Here 13 crystals that contain copper are screened for a degree of spin polarisation near the Fermi level of 58.5 %, within 3.0 %. The degree of spin polarisation near the Fermi level of each candidate is computed separately with revTPSS in VASP. Before these calculations, all structures were relaxed with PBE.

The following table lists the mean atomic mass, which is known for every candidate.

| candidate | mean atomic mass (u) |
|---|---|
| NiCu (C2/m) | 61 |
| Co3Ni4Cu (P2/m) | 59 |
| Mn2ZnCu (P4/mmm) | 60 |
| CoCuGe2O6 (R3) | 36 |
| SmCuBiO4 (I4mm) | 70 |
| Co5Cu3 (Pmm2) | 61 |
| CoCu2Sn (P4/mmm) | 76 |
| NiCu3Ir2 (P-3m1) | 106 |
| AlCo2Cu (P4/mmm) | 52 |
| CoCu2Ag (P2/m) | 73 |
| ZnCuO2 (P-4m2) | 40 |
| NiCu3Pt2 (P-3m1) | 107 |
| Co3Cu5 (P2/m) | 62 |

For crystals that contain copper, earlier results link mean atomic mass and degree of spin polarisation near the Fermi level. Those with a higher mean atomic mass mostly have a lower degree of spin polarisation near the Fermi level. This relation guides the choice. The search starts with Co3Cu5, which gives 52.8 %. A result that is too low calls for a lower mean atomic mass. The candidate Co3Ni4Cu has 59 u. It yields 72.8 %. Since the result is too high, Co5Cu3 is chosen next for its higher mean atomic mass of 61 u. It yields 57.4 %. This value is within the tolerance. The search thus ends after three runs with this crystal.